**Protocol: the share of O replaced by S needed for a target maximum gap near the Fermi level of BaSnO3 (cubic perovskite)**

Using VASP 6.6.1 with DD-r2SCANH, I determine at which share of O replaced by S the maximum gap near the Fermi level of BaSnO3 (cubic perovskite) is 2.75 eV, to within 0.03 eV. The crystal structures were relaxed beforehand with HSE06. My calculations are restricted to the settings 0, 4.17, 8.33 and 16.67 %, so I cannot evaluate any value in between.

At 8.33 %, the first calculation yields 2.68 eV.
Too low so far. Since a single point does not tell me the direction, I run at 0 % as well and obtain 3.71 eV.
The target lies between the results at 0 % and 8.33 %, so I run at 4.17 %, which lies between them. It gives 2.84 eV.
Between 4.17 % and 8.33 % there is no further setting to try, and the target of 2.75 eV falls between their results. Neither is within the tolerance. Closest: 8.33 %, giving 2.68 eV. Linear estimate for the target: about 6.5 %.